Search among crystals that contain calcium for a target effective hole mass

To identify a crystal with an effective hole mass of 0.273 mₑ (tolerance 0.050 mₑ) among 10 crystals that contain calcium, candidates were calculated sequentially with r2SCAN in VASP 6.6.1.

Values of minimum direct gap for each candidate, from earlier calculations, are listed below.

| candidate | minimum direct gap (eV) |
|---|---|
| SrCa2Sb2 (P-3m1) | 2.198 |
| Ca3HfGeO7 (I4mm) | 4.064 |
| CaAl2C2 (P-3m1) | 2.211 |
| Ca4IBr7 (Cm) | 4.509 |
| CaZn2P2 (P-3m1) | 1.436 |
| CaHf2PbO6 (I-42m) | 3.921 |
| SrCa2P2 (P-3m1) | 2.276 |
| SrCa2As2 (P-3m1) | 2.287 |
| CaBrCl (P2/m) | 5.406 |
| CaMgGe (half-Heusler) | 1.485 |

For crystals that contain calcium, earlier results indicate that a larger minimum direct gap mostly goes with a larger effective hole mass. The next candidate is chosen on this basis.

1. For SrCa2Sb2, the first candidate, the calculated effective hole mass is 0.499 mₑ.
2. Too high. Moving to a smaller minimum direct gap, the next run is CaMgGe (minimum direct gap 1.485 eV), with a result of 0.981 mₑ.
3. CaMgGe moved the result away from the target. The minimum direct gap is evidently an incomplete guide, and the search continues. Since the value is above the target, CaZn2P2 is chosen next for its smaller minimum direct gap of 1.436 eV. It yields 0.242 mₑ.

This crystal is the one sought, and the search ends.